Candidates are taken from 14 crystals that contain titanium and calculated one by one with UPET at the PET-MAD-S 1.6 level, until one has an elastic constant C33 within 8 GPa of 183 GPa. Table: formation energy per candidate, from earlier calculations.

| candidate | structure | formation energy (eV/atom) |
|---|---|---|
| HfTi2N3 | I4/mmm | -1.96 |
| Ti3AlGe2 | P6_3/mmc | -0.32 |
| TiAlN2 | P-4m2 | -1.46 |
| TiTa5Al2C4 | P3m1 | -0.72 |
| Ti4InGeC2 | P-6m2 | -0.87 |
| Ti2AlPt | P3m1 | -0.46 |
| La2TiS2N2 | P-6m2 | -1.51 |
| Ti3AlB2 | P6_3/mmc | -0.38 |
| Ti3Al2WC2 | P3m1 | -0.67 |
| Zr2TiIn | P4/mmm | -0.18 |
| TiAgRu2 | P4/mmm | -0.05 |
| Ti4InSbC2 | P-6m2 | -0.83 |
| TiZnBr6 | R-3 | -1.25 |
| TiNbSi2 | P-6m2 | -0.38 |

Earlier results for crystals that contain titanium show that those with a higher formation energy mostly have a lower elastic constant C33. This guides the choice of candidates.

First calculated: Zr2TiIn, with an elastic constant C33 of 125 GPa. Below target. A candidate with a lower formation energy is taken: Ti2AlPt, formation energy = -0.46 eV/atom, giving 274 GPa. Linear estimate from the last two results: formation energy ≈ -0.29 eV/atom. Nearest remaining candidate: Ti3AlGe2 (-0.32 eV/atom), result 153 GPa. Too low. Next candidate with a lower formation energy: Ti3AlB2 (-0.38 eV/atom), result 180 GPa. This is the crystal being searched for, and the search ends.